Among 10 crystals of three elements, one with a density of 4.54 g/cm³ within 0.06 g/cm³ is the goal. We compute the density candidate by candidate with vdW-DF-C09 in SIESTA 5.4.2. The table below lists the mean atomic mass of each candidate, which is already known.

```
candidate,mean atomic mass (u)
ZnSnO2 (P3m1),54.02
LaInAg2 (Heusler),117.37
ZnSnS2 (P4/mmm),62.05
Al2TeSe (R3m),65.13
Ge4PbS5 (I4/mmm),65.80
ZnGeO2 (P3m1),42.50
ZnCd4Te5 (Imm2),115.30
Sr2CuO3 (Immm),47.80
In2TeSe (P6_3mc),109.05
LiVO2 (R-3m),22.47
```

Earlier results for crystals of three elements show that those with a higher mean atomic mass mostly have a higher density, and this guides the choice of the next candidate. A calculation for ZnSnO2, the first candidate, yields 5.99 g/cm³. Too high, so we pick a crystal with a lower mean atomic mass. The choice is LiVO2, at 22.47 u, which gives 4.51 g/cm³. This crystal is the one the search looks for, so the search ends.